Biaxial strain in the (001) plane required for a target minimum direct gap in Li2O (antifluorite)

This memo describes a search for the biaxial strain in the (001) plane at which Li2O (antifluorite) has a minimum direct gap of 4.6 eV, within 0.1 eV. Each run is a calculation with PBEsol in Elk 10.4.9. All calculations used structures that had been relaxed beforehand with PBE. Only the settings 0, +1.2, +2.4 and +3.6 % can be used for the calculations.

The search begins at +2.4 %. The result is 4.8 eV.

The value is above the target. With only one run it is not yet clear which direction lowers it, so the next run is at +3.6 %, which gives 4.6 eV.

That result is close enough to 4.6 eV, and the search stops.